This search goes through 12 crystals of two elements, calculating the density of each in turn with SevenNet-l3i5 in SevenNet, until one reaches 9.9 g/cm³ within 0.3 g/cm³.

Known values of mean atomic mass for the candidates are as follows.

```
candidate	structure	mean atomic mass (u)
TaAl	P4/mmm	104
SiO2	rutile	20
KBi2	cubic Laves	152
SrAl2	cubic Laves	47
Na2O	Pn-3m	21
Li2S	P6_3/mmc	15
Mg3P2	P-3m1	27
AlRu	WC type	64
Si5Ge	Cmc2_1	36
ZrHf	WC type	135
V2N	I4_1/amd	39
Co2Pd	CdI2 type	75
```

Among crystals of two elements, earlier results show that a higher mean atomic mass mostly goes with a higher density, and the choice follows this. The first candidate is Mg3P2, and its density comes out as 2.3 g/cm³. That is too low, so a crystal with a higher mean atomic mass is next: ZrHf, whose mean atomic mass is 135 u. It gives 9.7 g/cm³. This is the crystal that was looked for. It meets 9.9 g/cm³, and the search needed two runs.